The pressure that gives CsO2 (I4/mmm) a chosen maximum zone-centre phonon frequency without LO shift

At which pressure does the maximum zone-centre phonon frequency without LO shift of CsO2 (I4/mmm) come to 1207.43 cm⁻¹, within 0.90 cm⁻¹? Calculations with PBEsol in GPAW answer this. Only the settings 0, 2, 4 and 6 GPa are available for this search.

The first run, at 2 GPa, gives 1201.54 cm⁻¹.

The value is too low, and a single run gives no direction, so the next run uses 4 GPa. It yields 1207.09 cm⁻¹. This lies within the tolerance, so the search stops here.